The question is which of 13 silver-doped crystals that contain copper has a substitution energy of 0.63 eV, to within 0.08 eV. The substitution energy is calculated for one candidate at a time with UPET at the PET-OMat-S level. From earlier work, the distance to the site's neighbours is available for each of the candidates, and is collected in the following table.

```
candidate	crystal structure	defect	mean distance to neighbours (Å)
CuAu4	R-3m	Ag-doped, cell of 35 atoms	2.9337
Cu2HgSiTe4	I-42m	Ag-doped, cell of 40 atoms	2.8004
BaCu2As2	I4/mmm	Ag-doped, cell of 25 atoms	2.6498
ZnAl4Cu	I422	Ag-doped, cell of 24 atoms	2.7031
ZnCuS2	P3m1	Ag-doped, +2% biaxial strain in the (0001) plane, cell of 36 atoms	2.4851
Al4CuPt	I422	Ag-doped, cell of 24 atoms	2.6655
AlCu	P4/mmm	Ag-doped, +1.5% biaxial strain in the (001) plane, cell of 32 atoms	2.8274
CuAu	P4/mmm	Ag-doped, cell of 32 atoms	2.8273
Al4CuRu	I422	Ag-doped, cell of 24 atoms	2.6540
NiCuSi	half-Heusler	Ag-doped, cell of 24 atoms	2.4482
SrCu2Sb2	Cmme	Ag-doped, cell of 30 atoms	2.8412
CuBC4N4	P-43m	Ag-doped, cell of 40 atoms	2.2276
MgCu2GeTe4	I-42m	Ag-doped, cell of 40 atoms	2.7706
```

Earlier results for silver-doped crystals that contain copper show that those with a larger distance to the site's neighbours mostly have a lower substitution energy, and this guides the choice of candidate.

1. For Ag-doped SrCu2Sb2, the first crystal calculated, the substitution energy is 0.14 eV.
2. To raise the result, a candidate with a smaller distance to the site's neighbours is needed, and Ag-doped ZnAl4Cu (2.7031 Å) is calculated next, giving 0.61 eV.

This is the crystal that was sought, and the search ends after two runs.